At which pressure does the band gap of BaZrAl2O6 (P2_1/c) come to 4.600 eV, within 0.004 eV? This is determined by calculations with r2SCAN in VASP. Calculations are restricted to the settings 0, 2.5, 5 and 10 GPa.

Starting at 0 GPa, the result is 4.624 eV. With 2.5 GPa, the next run gives 4.618 eV. This follows from the first run, which used the outermost setting and returned a value that was too high, so only one side of the range was left to search.

A straight line through the last two runs reaches the target at about 10.0 GPa. The nearest available setting, 10 GPa, gives 4.543 eV. A straight line through the two latest points meets the target near 4.3 GPa, so 5 GPa is chosen. Result: 4.602 eV. This agrees with the target within tolerance, which ends the search.